Calculations with PBEsol in VASP were used to determine the pressure at which Co11Rh (Pmm2) attains a density of 9.75 g/cm³, within 0.04 g/cm³. Only the settings 0, 5, 10, 15 and 20 GPa are accessible in the present set of runs.

A first calculation at 20 GPa results in 10.45 g/cm³.

At this stage the result was too high. It is known that pressure raises the density, so 15 GPa was chosen next, giving 10.28 g/cm³.

The linear estimate from the last two runs is about −0.6 GPa. Choosing the nearest setting, 0 GPa, gives 9.73 g/cm³.

No further settings were tried, as this value falls within the tolerance. The search thus required three runs.